# Searching crystals that contain selenium for a target density

Which of 12 crystals that contain selenium had a density of 4.438 g/cm³, within 0.100 g/cm³? To find out, we calculated the density of one candidate at a time, using PET-OMat-S in UPET.

The table below lists the mean atomic mass of each candidate, which was already known before the search.

| candidate | structure | mean atomic mass (u) |
|---|---|---|
| Pb6Te3Se2S | C2/m | 151.3 |
| Zn4CdSe5 | R3m | 76.9 |
| Pb4Se3S5 | Cm | 102.2 |
| Al2Cu2Se3S | C2 | 56.3 |
| ZrCu2PbSe4 | Pm | 92.7 |
| Ru4Te5Se3 | R3 | 106.6 |
| ZnCu3Se3S | Pm | 65.6 |
| Na4Mg2SeS3 | Fmm2 | 31.6 |
| Cu2AuAsSe2S2 | Cmm2 | 77.6 |
| Cu3AsSe2S2 | Cmm2 | 61.0 |
| CdAg2SiSe2S2 | C2 | 72.3 |
| Sn2TeSe | P4/mmm | 111.0 |

Among crystals that contain selenium, a higher mean atomic mass had mostly gone together with a higher density in earlier results. This pattern helped us decide which candidate to try.

The search started with ZrCu2PbSe4. The calculation gave 6.626 g/cm³. We were above the target. Following the rule of thumb, we tried Al2Cu2Se3S, whose mean atomic mass of 56.3 u is lower. The result was 4.402 g/cm³. The value lay within the tolerance, so this crystal was the one, and the search was complete after two runs.